For In2SbP (P3m1), the ionisation energy is to reach 4.65 eV, within 0.03 eV. The thickness of a film with (11-20) faces needed for this is found with PBE calculations in VASP. Runs are available only at 4.4, 8.9, 13.3 and 17.8 Å.

The search starts at 17.8 Å. This gives 4.53 eV. Too low a result at the end of the range leaves only one direction open. The first run gave such a result. The next run therefore uses 13.3 Å. It yields 4.66 eV. That is within the tolerance, so no further run is needed.